Calculations with GLLB-SC in GPAW 26.7.0 are made, one candidate after another, to find which of 10 crystals of space group Pmm2 reaches a band gap of 2.00 eV within 0.10 eV. All structures used here were first relaxed with PBEsol. The candidates, together with their known mean atomic mass, are as follows:

```json
[
  {"candidate": "Ca2Mg2As2IBr", "mean atomic mass (u)": 61},
  {"candidate": "BaSrTi2O6", "mean atomic mass (u)": 42},
  {"candidate": "Ba2TiSnO6", "mean atomic mass (u)": 54},
  {"candidate": "BaTi2PbO6", "mean atomic mass (u)": 54},
  {"candidate": "Zn4TeSe2S", "mean atomic mass (u)": 72},
  {"candidate": "AlInAsP", "mean atomic mass (u)": 62},
  {"candidate": "Zn2CdHgTe2Se2", "mean atomic mass (u)": 107},
  {"candidate": "LiZr2BiSe6", "mean atomic mass (u)": 87},
  {"candidate": "SrTi2PbO6", "mean atomic mass (u)": 49},
  {"candidate": "CaTi2PbO6", "mean atomic mass (u)": 44}
]
```

For crystals of space group Pmm2, previous results indicate that the band gap is mostly smaller where the mean atomic mass is higher. The choice of the next candidate is based on this trend. The first candidate is LiZr2BiSe6, for which the band gap comes out as 1.19 eV. Being too low, this result points to a crystal with a lower mean atomic mass. The choice falls on Zn4TeSe2S (72 u), which yields 2.04 eV. Its value lies within the tolerance, and this crystal is accordingly the one that was sought. The search required two runs.